# Lattice parameter a of Hf2Sn2TeS7 (Cm) as a function of pressure

Which pressure brings the lattice parameter a of Hf2Sn2TeS7 (Cm) to 12.5228 Å? We accept results within 0.0200 Å. Each run is done with CP2K at the rev-vdW-DF2 level. Runs are only possible at 0, 2, 4 and 6 GPa.

At 0 GPa, the first calculation gives 12.9366 Å. The search stands at a value that is too high. It is known that pressure usually shortens the lattice parameters. Following that, the next setting is 2 GPa. It gives 12.7693 Å.

The direction was right, but the step was too small. The next run is at 6 GPa, and it gives 12.5149 Å. That is close enough to 12.5228 Å. We stop after three runs. An interpolation between runs places the exact value of 12.5228 Å at about 5.88 GPa.